## Notes on thickness of a film with (10-10) faces and the target band gap of ZnSe (wurtzite)

Goal for ZnSe (wurtzite): find the thickness of a film with (10-10) faces that gives a band gap of 1.546 eV, to within 0.030 eV. Runs are done in Quantum ESPRESSO 7.5 at the PBE level. Runs can be done only at 3.5, 7, 10.5 and 14 Å.

Run 1, at 10.5 Å, yields 1.644 eV.

With the value above target, the next run goes to 3.5 Å to see the trend. It gives 2.223 eV.

The last step went the wrong way. On the other side, at 14 Å, the value is 1.537 eV.

That is within the tolerance of the target, so the search stops here.

In the order they were carried out, the runs were as follows.

\begin{tabular}{lr}
\hline
thickness (Å) & band gap (eV) \\
\hline
10.5 & 1.644 \\
3.5 & 2.223 \\
14 & 1.537 \\
\hline
\end{tabular}